**The density of LaYAl2O6 (Imm2) as a function of strain along [100] under uniaxial stress**

Using PBEsol in VASP 6.6.1, I searched for the strain along [100] under uniaxial stress that brings the density of LaYAl2O6 (Imm2) to 6.044 g/cm³, within 0.005 g/cm³. The available settings are -1.6, -0.8, 0, +0.8 and +1.6 %. No runs are possible between or beyond these values.

I started at +0.8 %, which gave 5.963 g/cm³. The value so far is too low. Since stretching a crystal usually lowers its density, I moved to -0.8 %, which gave 6.017 g/cm³. Drawing a straight line through the last two results, I expected the target near -1.60 %. The closest setting I could use was -1.6 %, which gave 6.044 g/cm³. Since this lies within the tolerance, no further runs were needed. The search took three runs in total.